# Finding the share of Y replaced by Al that gives Y3InN4 (Pmmm) a desired mean nearest-neighbour distance

The question here is at which share of Y replaced by Al the mean nearest-neighbour distance of Y3InN4 (Pmmm) reaches 2.38 Å, within 0.02 Å. Calculations with PBEsol in VASP 6.6.1 are used to answer it. Calculations are available only at the following settings: 0, 33.3, 66.7 and 100 %.

At 33.3 %, the first run gives 2.24 Å. The value is too low, and the direction to move is not yet known, so a second run follows at 100 %. It yields 2.05 Å. That moved away from the target. The next run is therefore on the other side, at 0 %, and gives 2.39 Å. With that, the target is met within the tolerance, and the search ends.